# Selecting from crystals that contain iridium by maximum zone-centre phonon frequency without LO shift

The search covers 12 crystals that contain iridium. Sought: a maximum zone-centre phonon frequency without LO shift of 382.9 cm⁻¹ within 7.0 cm⁻¹, calculated with PET-OMat-S in UPET 0.3.1, one candidate per run.

The mean atomic mass is already known for each candidate:

```
candidate   structure  mean atomic mass (u)
Al4Pt3Ir           Pm                110.67
TiTa2Co8Ir         Cm                 89.45
PtIr3Ge4           Pm                132.78
Al5Ag2IrRu       Pmm2                 71.55
Al4CuIr          Cmmm                 60.62
PtRhIr2        P4/mmm                170.61
CuAgIr           P3m1                121.21
Co2NiIrAs2      P-62m                 86.44
Al3NiRhIr        P4mm                 72.46
Ni2Ir4Ge3        Amm2                122.68
AlAuIr3B7          Pm                 73.02
MnIr5            Cmmm                169.34
```

Earlier results for crystals that contain iridium show that a higher mean atomic mass mostly goes with a lower maximum zone-centre phonon frequency without LO shift. This guides the choice of the next candidate.

1. For Co2NiIrAs2, calculated first, the result is 295.2 cm⁻¹.
2. Being below the target, this result points to a crystal with a lower mean atomic mass. Al4CuIr, whose mean atomic mass is 60.62 u, gives 387.6 cm⁻¹.

That matches the target within tolerance. The search ends with this crystal.